**A search over crystals that contain tin for a given band gap**

Which of the 10 crystals that contain tin reaches a band gap of 0.842 eV, within 0.100 eV? The candidates are calculated in turn with PBEsol, using VASP. Earlier calculations give the mean nearest-neighbour distance for each candidate, as shown below.

| candidate | structure | mean nearest-neighbour distance (Å) |
|---|---|---|
| TiSi2SnO8 | I-4m2 | 1.701 |
| La2IrSn4 | Amm2 | 2.862 |
| Hf4Si2GeSnO16 | P-4m2 | 1.796 |
| KLaZrSnO6 | P-42c | 2.175 |
| Ba6GeSnO2 | Fm-3m | 2.896 |
| In4SiSnO10 | Amm2 | 1.973 |
| Sn4TeSeS2 | P2/m | 2.911 |
| SnSO | Imma | 2.255 |
| Sn3CO8 | Cmmm | 1.843 |
| Ag3Au3Sn2 | Pmn2_1 | 2.865 |

Among crystals that contain tin, a larger mean nearest-neighbour distance has mostly been found together with a smaller band gap in earlier results. The search makes use of this. For Ba6GeSnO2, taken first, the result is 0.000 eV. The value is below the target, which points to a smaller mean nearest-neighbour distance. Accordingly, Ag3Au3Sn2 (mean nearest-neighbour distance 2.865 Å) is calculated and gives 0.000 eV. Since the value lies below the target, La2IrSn4 follows, with its smaller mean nearest-neighbour distance of 2.862 Å. It yields 0.000 eV. Too low. We move to a smaller mean nearest-neighbour distance and take KLaZrSnO6, whose mean nearest-neighbour distance is 2.175 Å. The result is 3.097 eV. This is too high, so a crystal with a larger mean nearest-neighbour distance is chosen next: SnSO, with a mean nearest-neighbour distance of 2.255 Å. It gives 0.809 eV. The result falls within the tolerance, and the search among the crystals stops here after five runs.